## Finding the strain along [001] under uniaxial stress that gives AuTe2I (Pmma) a chosen volume per atom

The question here is which strain along [001] under uniaxial stress gives AuTe2I (Pmma) a volume per atom of 32.45 Å³, to within 0.01 Å³. Calculations with PBE, run in VASP, are used to answer it. Within this protocol, a run can be made at each of 0, +0.5, +1 and +1.5 %, and at no setting outside this list.

A first calculation at 0 % returns 32.31 Å³. The value so far is too low. Since stretching a crystal usually gives it more volume, the next run moves to +0.5 %, which gives 32.36 Å³. A linear estimate from the last two points puts the target near +1.40 %, so the run is made at +1.5 %, the closest setting available, and gives 32.46 Å³. With this the target of 32.45 Å³ is met within the tolerance, and the search is complete.